The question was which of 13 films with (010) faces had a surface energy of 1.61 J/m², within 0.04 J/m². We calculated the surface energy one candidate at a time, with rigid-ion Morse in LAMMPS.

We started from earlier results. The table gives the mean nearest-neighbour distance for each candidate.

```
candidate,crystal structure,film,mean nearest-neighbour distance (Å)
SrZnO2(010),Pnma,5.0 Å,2.06
Mg3Zn2O5(010),Immm,4.2 Å,2.10
Li2O(010),Pnma,7.7 Å,1.94
Mg5ZnO6(010),Cmmm,19.0 Å,2.11
MgZn2O3(010),Imm2,14.7 Å,1.94
TiGeO4(010),Cmmm,12.9 Å,1.87
ZrSi3O8(010),Cmmm,9.5 Å,1.77
Zn2SiO4(010),Pbam,9.4 Å,1.83
Li2TiCoO4(010),C2/m,5.9 Å,1.89
Al2SiGeO7(010),Cm,11.8 Å,1.68
SrCa3O4(010),C2/m,5.2 Å,2.38
TiSiO4(010),Cmmm,9.5 Å,1.81
Li5AlO4(010),Pmmn,9.6 Å,1.83
```

For films with (010) faces, earlier data linked mean nearest-neighbour distance and surface energy. A larger mean nearest-neighbour distance mostly came with a lower surface energy. That guided which candidate we tried. First came Mg3Zn2O5(010). Its surface energy was 1.05 J/m². This was too low. We picked TiGeO4(010), with a smaller mean nearest-neighbour distance of 1.87 Å. The result was 1.71 J/m². From the last two results, a straight line pointed to a mean nearest-neighbour distance near 1.90 Å. We took Li2TiCoO4(010), whose mean nearest-neighbour distance was 1.89 Å. It gave 1.61 J/m². That was within the tolerance, so this crystal was the one sought. No more crystals were tried.